Among 14 crystals that contain gallium, we look for an elastic constant C13 of 88.47 GPa, allowing 4.00 GPa. Candidates are calculated one after another with PET-MAD-S 1.6 in UPET. The table below lists the formation energy for every candidate, taken from earlier calculations.

| candidate | formation energy (eV/atom) |
|---|---|
| HfZn3Ga3 (R-3m) | −0.181 |
| Y4AlGa3N8 (P-4) | −1.205 |
| GaBP2 (P3m1) | −0.230 |
| Ga4InAs4N (R3m) | −0.335 |
| AlGa4BiN6 (P3m1) | −0.494 |
| Al2Ga2InSb5 (R3m) | −0.234 |
| BaLiGaF6 (P312) | −3.461 |
| Y2ScAlGa4N8 (P3m1) | −1.059 |
| NbGaN2 (P3m1) | −0.646 |
| Ga8Sb3As2P3 (P3m1) | −0.323 |
| Al4GaSb5 (I-4) | −0.255 |
| GaInBiAs (P-4m2) | −0.171 |
| GaAgSe2 (I-42d) | −0.545 |
| Al3Ga3As2N4 (P3m1) | −0.625 |

For crystals that contain gallium, earlier results suggest that the elastic constant C13 is mostly lower where the formation energy is higher, and the search follows this trend.

Starting with Ga4InAs4N, we obtain an elastic constant C13 of 35.19 GPa. The result is below the target. Next is Y4AlGa3N8, with a lower formation energy of −1.205 eV/atom, giving 127.51 GPa. The last two results point, on a straight line, to a formation energy of about −0.837 eV/atom. The nearest remaining crystal is NbGaN2, with −0.646 eV/atom, giving 135.14 GPa. The result for NbGaN2 moved away from the target, against the rule of thumb, so the formation energy is not all that counts. We continue the search. To bring the value down, the search moves to a higher formation energy and takes AlGa4BiN6 (−0.494 eV/atom), which gives 78.80 GPa. The value is too low, and Al3Ga3As2N4, having a lower formation energy of −0.625 eV/atom, is therefore examined. It gives 90.01 GPa. This crystal fits the search, and no further candidates need to be checked.